Picking, from crystals of space group Fd-3m, a crystal with a chosen volume per atom

Among 9 crystals of space group Fd-3m, we search for one with a volume per atom of 16.40 Å³ within 0.60 Å³, calculating each candidate separately with GFN1-xTB in tblite. The mean atomic mass of each candidate is already known and listed below.

| candidate | mean atomic mass (u) |
|---|---|
| ZrS2 | 51.8 |
| TiS2 | 37.3 |
| V2C | 38.0 |
| Ge2C | 52.4 |
| TiVC2 | 30.7 |
| Si3N4 | 20.0 |
| Ag2BrCl | 82.8 |
| Ga3O4 | 39.0 |
| Ti2C | 35.9 |

Since earlier results for crystals of space group Fd-3m show that a higher mean atomic mass mostly comes with a larger volume per atom, the mean atomic mass serves as a guide. Starting with Ag2BrCl, the calculation gives a volume per atom of 23.39 Å³. Too high, then. Next is Si3N4, whose mean atomic mass of 20.0 u is lower, and it yields 9.02 Å³. Drawing a straight line through the last two points suggests a mean atomic mass of roughly 52.3 u. We take Ge2C, with 52.4 u, and obtain 15.22 Å³. After three runs, the search stops. Given the results and the guiding rule, the wanted crystal should have a mean atomic mass between 52.4 u and 82.8 u, yet no candidate still untried lies in that range. Of all the crystals computed, Ge2C came closest, with 15.22 Å³.